Which of the crystals of space group Pm has the wanted Young's modulus

This search goes through 11 crystals of space group Pm for a Young's modulus of 38.27 GPa, within 1.00 GPa. rVV10 calculations in the unnamed plane-wave code treat one candidate at a time.

Earlier calculations give the formation energy of each candidate:

| candidate | formation energy (eV/atom) |
|---|---|
| Ge4SeS3 | -0.3870 |
| Cu2C2SN2O | -0.1038 |
| Th2SeS5 | -1.6414 |
| Ag2C2SN2O | -0.0430 |
| Ge4Te3S | -0.1647 |
| Au2C2SN2O | 0.0503 |
| ZrTiSe5S | -0.9428 |
| Ge3PbSe4 | -0.2575 |
| Ga2TeSe | -0.4327 |
| ZrTiSe3S3 | -1.0652 |
| ZrTiSe6 | -0.8951 |

Earlier results for crystals of space group Pm show that those with a higher formation energy mostly have a lower Young's modulus. This guides the choice of candidate. The first candidate is Cu2C2SN2O, with a Young's modulus of 14.14 GPa. The last result is too low. A lower formation energy points to ZrTiSe6 (-0.8951 eV/atom), which gives 46.03 GPa. Above the target. Ga2TeSe has a higher formation energy, -0.4327 eV/atom, and gives 38.67 GPa. That matches 38.27 GPa within the tolerance. The search stops after three runs.